Search over biaxial strain in the (100) plane for AlGaIn2O6 (Cm). Target volume per atom: 12.1 Å³ within 0.1 Å³. Each run is a PBEsol calculation in VASP. The available settings are 0, +1.5, +3 and +4.5 %. No others can be run.

First setting 0 %. The value comes out as 11.4 Å³. Stretching a crystal usually gives it more volume. The value so far is too low. So +3 % is tried next. It gives 11.7 Å³. The change was in the right direction. A further step to +4.5 % gives 12.1 Å³. This is close enough. The search is complete after three runs.